**As2Te3 (single layer): adjusting biaxial strain in its plane to reach a set ionisation energy**

Task: find the biaxial strain in its plane at which the ionisation energy of As2Te3 (single layer) reaches 5.171 eV, within 0.020 eV. Calculations with PBE0@PBE in GPAW answer this. Before these calculations, all structures had been relaxed with PBEsol. The available settings are -0.8, 0, +0.8 and +1.6 %, and nothing in between can be run.

Starting at 0 % yields 5.220 eV. The value exceeds the target. To find the direction, a second run is made at −0.8 %. Result: 5.140 eV. The search ends without a match. Between the neighbouring settings −0.8 % and 0 % the target of 5.171 eV is crossed, yet both results miss the tolerance. −0.8 % comes closest, at 5.140 eV. Linear interpolation puts the target near −0.49 %.